For TaMoTe4 (P-6m2), runs with rev-vdW-DF2 in VASP search for the biaxial strain in the (0001) plane that brings the mean nearest-neighbour distance to 2.7675 Å, within 0.0010 Å. Runs are possible only at -2, -1, 0, +1 and +2 %.

With +2 % as the starting point, the value is 2.7812 Å. It is known that stretching a crystal usually moves its atoms apart. With the current value too high, that points to 0 %, and the run there gives 2.7679 Å. The target of 2.7675 Å is met within the tolerance, and the search is complete after two runs.